## Searching crystals that contain germanium for a wanted mean nearest-neighbour distance

Among 13 crystals that contain germanium, which one reaches a mean nearest-neighbour distance of 2.3193 Å within 0.0300 Å? The mean nearest-neighbour distance is calculated for a single candidate at a time, using r2SCAN+D3(BJ) in VASP 6.6.1.

The table below lists the known mean atomic mass of each candidate.

```json
[
  {"candidate": "Ge4TeSe4S3", "structure": "P3m1", "mean atomic mass (u)": 69.2},
  {"candidate": "Ge3Sn", "structure": "R3m", "mean atomic mass (u)": 84.1},
  {"candidate": "Ge2SeS3", "structure": "P3m1", "mean atomic mass (u)": 53.4},
  {"candidate": "Ge7Sn", "structure": "Amm2", "mean atomic mass (u)": 78.4},
  {"candidate": "K2GeF6", "structure": "P-3m1", "mean atomic mass (u)": 29.4},
  {"candidate": "GeP", "structure": "R-3m", "mean atomic mass (u)": 51.8},
  {"candidate": "GeSnSe2S2", "structure": "Pm", "mean atomic mass (u)": 68.9},
  {"candidate": "SiGeSb2Cl2", "structure": "Pmm2", "mean atomic mass (u)": 69.2},
  {"candidate": "GeSe2", "structure": "CdI2 type", "mean atomic mass (u)": 76.9},
  {"candidate": "ZnGeH6", "structure": "R-3", "mean atomic mass (u)": 18.0},
  {"candidate": "Si3GeO8", "structure": "I-42m", "mean atomic mass (u)": 23.7},
  {"candidate": "SiGeS4", "structure": "I4_1/a", "mean atomic mass (u)": 38.2},
  {"candidate": "ZnGeN2", "structure": "P3m1", "mean atomic mass (u)": 41.5}
]
```

To choose the next candidate, we rely on a trend seen in earlier results for crystals that contain germanium: a higher mean atomic mass mostly comes with a larger mean nearest-neighbour distance.

1. Starting with GeSe2, we get 2.5528 Å.
2. The value is too high. Ge2SeS3 has a lower mean atomic mass, namely 53.4 u, so it comes next, giving 2.4328 Å.
3. From the last two results, a straight line reaches the target at a mean atomic mass of about 31.2 u. We take K2GeF6 (29.4 u), the nearest remaining candidate, and get 2.0292 Å.
4. Going by a linear estimate through the last two results, the target lies at a mean atomic mass near 46.7 u. Among the remaining crystals, GeP is closest with 51.8 u, and it gives 2.3339 Å.

Its value matches the target of 2.3193 Å within the tolerance, so this is the crystal the search was meant to find.